## Finding the biaxial strain in the (110) plane that gives Ti2CO2 (I-4m2) a chosen band gap

Here we search for one setting. What biaxial strain in the (110) plane brings the band gap of Ti2CO2 (I-4m2) to 0.791 eV? We accept any result within 0.002 eV. The runs use CP2K with LDA. All structures had already been relaxed with PBE+D3(BJ). The calculations here used those structures. Keep in mind that we cannot pick any setting we like. Runs exist for -2.4, -1.2, 0, +1.2 and +2.4 % and nothing else.

Our starting point is +2.4 %. There the value is 0.797 eV. We started at the extreme setting. The value was too high. So we can only move in one direction, and 0 % comes next. It gives 0.783 eV. A linear estimate gives about +1.4 %. We pick +1.2 %, the closest available setting. The run gives 0.792 eV. That is within the tolerance, so the search ends.

For reference, the next table repeats each run from the text above, in the sequence in which the runs were carried out.

```json
[
  {"strain (%)": 2.4, "band gap (eV)": 0.797},
  {"strain (%)": 0, "band gap (eV)": 0.783},
  {"strain (%)": 1.2, "band gap (eV)": 0.792}
]
```